The task is to find which of 13 crystals that contain copper has a density of 3.875 g/cm³, within 0.400 g/cm³. For this, the density of one candidate after another is calculated with PBEsol, using VASP. The table below gives the known mean atomic mass of all candidates.

```
candidate    structure  mean atomic mass (u)
CuPd         CsCl type                    85
CuO2              Cmcm                    32
Al2Cu           I4/mmm                    39
CuSiBi        P6_3/mmc                   100
Cu3O2           I4/mmm                    45
Ta3Cu           I4/mmm                   152
AlCu         CsCl type                    45
CuO             I4/mmm                    40
CuAu              R-3m                   130
CuI          CsCl type                    95
Cu2ZnSnSe4       I-42m                    78
YCu          CsCl type                    76
Al3Cu       Cu3Au type                    36
```

Among crystals that contain copper, a higher mean atomic mass has mostly been found together with a higher density in earlier results. The search is guided by this rule.

1. A value of 8.564 g/cm³ is obtained for CuSiBi, the first candidate.
2. The result lies above the target. For this reason Cu3O2 is taken next, as its mean atomic mass is lower (45 u). A value of 6.441 g/cm³ is obtained.
3. A lower mean atomic mass should bring the value down, so Al3Cu is chosen, with 36 u. Its result is 4.064 g/cm³.

With this crystal the target is reached, so no further candidates need to be calculated.